This experiment searches 10 crystals that contain zirconium for an elastic constant C44 of 17.31 GPa, allowing 3.00 GPa either way. Each candidate is calculated separately with PET-OMat-S+D3(BJ), using UPET 0.3.1.

The mean nearest-neighbour distance of each candidate is known from earlier calculations and is listed in the table below.

```json
[
  {"candidate": "ZrSnSe2S2", "structure": "P-3m1", "mean nearest-neighbour distance (Å)": 2.64},
  {"candidate": "Zr2Sn3Se5S5", "structure": "P3m1", "mean nearest-neighbour distance (Å)": 2.63},
  {"candidate": "ZrHfS4", "structure": "P-3m1", "mean nearest-neighbour distance (Å)": 2.55},
  {"candidate": "ZrTiCo2Sb2", "structure": "P-4m2", "mean nearest-neighbour distance (Å)": 2.56},
  {"candidate": "ZrTiSe2S2", "structure": "P3m1", "mean nearest-neighbour distance (Å)": 2.53},
  {"candidate": "ZrHfSnSe6", "structure": "P312", "mean nearest-neighbour distance (Å)": 2.69},
  {"candidate": "ZrGe5N8", "structure": "R-3m", "mean nearest-neighbour distance (Å)": 1.95},
  {"candidate": "ZrO2", "structure": "P4_2/nmc", "mean nearest-neighbour distance (Å)": 2.08},
  {"candidate": "Zr4Se3S5", "structure": "P3m1", "mean nearest-neighbour distance (Å)": 2.60},
  {"candidate": "BaSrZr2O6", "structure": "P4/mmm", "mean nearest-neighbour distance (Å)": 2.26}
]
```

In earlier results for crystals that contain zirconium, those with a larger mean nearest-neighbour distance mostly had a lower elastic constant C44. This trend is used to decide which candidate to try next.

BaSrZr2O6 is calculated first, and its elastic constant C44 is 77.43 GPa.

Since the value is too high, the next crystal should have a larger mean nearest-neighbour distance. The choice is ZrSnSe2S2, at 2.64 Å, and it yields 13.94 GPa.

Joining the last two results by a straight line gives a mean nearest-neighbour distance of roughly 2.62 Å for the target. The nearest candidate left is Zr2Sn3Se5S5 (2.63 Å), and it gives 9.38 GPa.

The result for Zr2Sn3Se5S5 moved away from the target, against the rule of thumb, so the mean nearest-neighbour distance is not all that counts. The search continues. Because the last result falls short of the target, ZrTiCo2Sb2 is taken next for its smaller mean nearest-neighbour distance of 2.56 Å. Its result is 67.08 GPa.

A straight line through the last two results puts the target at a mean nearest-neighbour distance of about 2.62 Å. Of the remaining candidates, Zr4Se3S5 comes nearest (2.60 Å), and it gives 14.93 GPa.

The result matches the target of 17.31 GPa within the tolerance, and this crystal is the one sought. The search ends after five runs.